We search 15 crystals of space group I4/mmm for a minimum direct gap of 4.820 eV, with a tolerance of 0.100 eV. Candidates are calculated one by one using mBJ in VASP. Before the calculations, each structure was relaxed using r2SCAN.

For guidance we use the mean atomic mass, which is known for all candidates:

```
candidate  mean atomic mass (u)
Sr2ZnP2                   60.51
InO                       65.41
Cd2SiO4                   45.27
RbCuO                     55.00
AlO                       21.49
Rb2CaH4                   30.72
GaO                       42.86
SiPb2O4                   72.35
Cu5Cl4F                   47.85
BaCu2Se2                  84.47
Sr2ZnN2                   53.73
Na2HgSe2                  80.90
Au5Cl4F                  114.56
BaCu2S2                   65.71
Zr2Pb3O7                  76.34
```

The search is guided by earlier results for crystals of space group I4/mmm: where the mean atomic mass is higher, the minimum direct gap is mostly smaller. The search begins with Cu5Cl4F, which gives 1.490 eV. The result falls short of the target. We pick a crystal with a lower mean atomic mass, AlO at 21.49 u, and obtain 4.785 eV. With this result the target of 4.820 eV is met, and the search among the crystals is complete.